Locating the share of Hf replaced by Zr that yields a desired band gap for HfS2 (CdI2 type)

For HfS2 (CdI2 type), we vary the share of Hf replaced by Zr until the band gap matches 0.785 eV to within 0.008 eV, calculated with rev-vdW-DF2 in VASP. The accessible settings are restricted to 0, 33.3, 66.7 and 100 %.

We start at 33.3 % and obtain 0.835 eV. With the result above the target and only one point available, a run at 100 % tests the direction. It returns 0.737 eV. A linear estimate from the last two points places the target near 67 %. We run the closest setting, 66.7 %, and obtain 0.780 eV. This lies within the tolerance, and the search ends after three runs.